### Tuning the c-axis product of resistivity and mean free path of Ti (hcp) by biaxial strain in the (0001) plane

For Ti (hcp), the c-axis product of resistivity and mean free path depends on the biaxial strain in the (0001) plane. This search finds the biaxial strain in the (0001) plane that gives a c-axis product of resistivity and mean free path of 8.825 ×10⁻¹⁶ Ω m², within 0.060 ×10⁻¹⁶ Ω m². The calculations are done with LDA in VASP. Structure relaxation was done in a separate step with PBEsol. The available settings are limited to -3.6, -2.4, -1.2 and 0 %.

The starting setting is -1.2 %. The calculated value there is 9.460 ×10⁻¹⁶ Ω m². This value is too high. A single run does not show which direction lowers it. A second run is therefore made at 0 %. It gives 9.719 ×10⁻¹⁶ Ω m². A straight line through the last two runs reaches the target at about -4.1 %. The nearest available setting is -3.6 %. The run at -3.6 % gives 8.516 ×10⁻¹⁶ Ω m². The last two results define a straight line. This line meets the target at about -2.7 %. The next run uses the nearest setting, -2.4 %, and gives 8.842 ×10⁻¹⁶ Ω m². This value lies within the tolerance. The search is complete after four runs.